Using HSE06@PBE in GPAW, the minimum direct gap is calculated candidate by candidate until one of the 11 crystals of space group P-1 comes within 0.20 eV of 3.70 eV. All structures were first relaxed with PBEsol, and these relaxed structures were used here. Known values of mean atomic mass for all candidates are listed here.

```
candidate      mean atomic mass (u)
La3GeI5                      124.87
Si4GeC                        32.83
RuP4                          44.99
In8SiGeO16                    49.05
La3CI5                       118.14
KTlAs2F12                     38.83
La3SiI5                      119.92
Ca2MgAs2H4O10                 22.02
CaC2                          21.37
In2PO5                        42.58
Hf2SiSnO8                     52.65
```

For crystals of space group P-1, earlier results suggest that the minimum direct gap is mostly smaller where the mean atomic mass is higher. Candidates are chosen with this in mind.

Starting with La3GeI5, the calculation gives 0.92 eV. Too low. The search turns to In8SiGeO16, whose mean atomic mass of 49.05 u is lower, and finds 2.75 eV. Since the value is below the target, a candidate with a lower mean atomic mass is chosen: Si4GeC, at 32.83 u. Its result is 1.16 eV. This does not fit the rule of thumb: the result for Si4GeC is further from the target, showing that mean atomic mass alone does not settle it. The search continues. With the result too low, CaC2 follows, having a lower mean atomic mass of 21.37 u. It gives 3.84 eV. The search ends here, since this crystal meets the target of 3.70 eV.